# Setting the lattice parameter c of Ga3Ir (P4_2/mnm) by adjusting the share of Ir replaced by Co

At what share of Ir replaced by Co does Ga3Ir (P4_2/mnm) reach a lattice parameter c of 6.51 Å, to within 0.01 Å? Calculations with MACE-MPA-0 in MACE 0.3.16 answer this. Any answer must be taken from the settings that can actually be run, which are 0, 25, 50, 75 and 100 %.

A first calculation at 0 % yields 6.76 Å.

The first run used the setting at one end of the range, and its value came out too high. That leaves only the settings on one side, so 50 % is tried next. It gives 6.64 Å.

Since the last step fell short of the target while moving the right way, we continue to 75 %. The result is 6.58 Å.

The result moved towards the target without reaching it, so 100 %, further along, is next. It yields 6.51 Å.

The result lies within the tolerance, which ends the search after four runs.